The aim was to find the biaxial strain in the (001) plane at which the maximum zone-centre phonon frequency without LO shift of CsCdCl3 (cubic perovskite) reached 269 cm⁻¹, within 2 cm⁻¹. This was determined by calculations with r2SCAN in VASP 6.6.1. No settings other than 0, +1.5, +3 and +4.5 % could be used for the runs.

Starting at 0 %, the calculation gave a value of 235 cm⁻¹. Since the first run already lay at an end of the range and fell below the target, the remaining choices lay on a single side. The search moved to +3 %, where the result was 259 cm⁻¹. A linear estimate put the target at approximately +4.2 %. The closest setting that could be used was +4.5 %, where the result was 270 cm⁻¹. As this was within the tolerance, the search stopped at that point.

The runs were made in the order shown in the table below.

\begin{tabular}{lr}
\hline
strain (\%) & max. phonon at Γ, no LO shift (cm⁻¹) \\
\hline
0 & 235 \\
3 & 259 \\
4.5 & 270 \\
\hline
\end{tabular}